The ionisation energy of films with (110) faces that contain oxygen and the search for a given value

The question was which of 14 films with (110) faces that contain oxygen has an ionisation energy of 4.844 eV, within 0.100 eV. The ionisation energy had to be calculated with PBEsol in VASP 6.6.1 for one candidate at a time. Earlier calculations provide the band gap for all of the candidates, which I list here.

| candidate | crystal structure | film | band gap (eV) |
|---|---|---|---|
| ZnBeO2(110) | I-42d | 9.0 Å | 2.7 |
| TaNO(110) | P2_1/c | 7.0 Å | 1.7 |
| Mg4ZnO5(110) | C2/m | 5.6 Å | 1.4 |
| Cu4SO(110) | P-43m | 6.4 Å | 0.6 |
| TiSiO4(110) | Imm2 | 4.9 Å | 0.6 |
| Ca3CdO4(110) | P4/mmm | 7.1 Å | 1.9 |
| LaVO4(110) | I4_1/amd | 7.9 Å | 2.9 |
| NaAgO(110) | I4/mmm | 19.9 Å | 1.4 |
| MgVO3(110) | Cmcm | 14.0 Å | 0.4 |
| Mg3Zn2O5(110) | I4/mmm | 6.4 Å | 1.7 |
| Ta2O5(110) | Cmmm | 3.7 Å | 2.8 |
| NbGaO4(110) | C2/m | 3.6 Å | 3.4 |
| HfSnO4(110) | I4_1md | 7.2 Å | 2.3 |
| Cd2As2O7(110) | C2/m | 16.4 Å | 1.8 |

In earlier results for films with (110) faces that contain oxygen, the band gaps and ionisation energies mostly rise together, a larger band gap going with a higher ionisation energy. I used this when choosing among the candidates.

1. The search began with NbGaO4(110), which gave 7.553 eV.
2. This value is too high. A smaller band gap was called for, so I chose TaNO(110), at 1.7 eV, which gave 5.434 eV.
3. The result being too high, the next candidate was Mg4ZnO5(110), which has a smaller band gap (1.4 eV). It gave 4.796 eV.

This crystal is therefore the one sought, found after three runs.